Biaxial strain in the (111) plane needed for a given minimum direct gap in SnO2 (Pa-3)

Goal: find the biaxial strain in the (111) plane at which the minimum direct gap of SnO2 (Pa-3) reaches 0.638 eV, within 0.020 eV. Calculations with PBE in Quantum ESPRESSO. The available settings are -2, -1, 0, +1 and +2 %, and no others can be run.

The starting run, at +1 %, yields 0.440 eV.

Below target. One run does not show which way to go, so 0 % is tried next: 0.603 eV.

Moving further in the same direction, to -1 %: 0.691 eV.

No setting meets the target. -1 % and 0 % are neighbours, and 0.638 eV lies between their results, but neither result is within tolerance. The closest is 0 % at 0.603 eV. A straight line between the two results reaches 0.638 eV at about -0.4 %.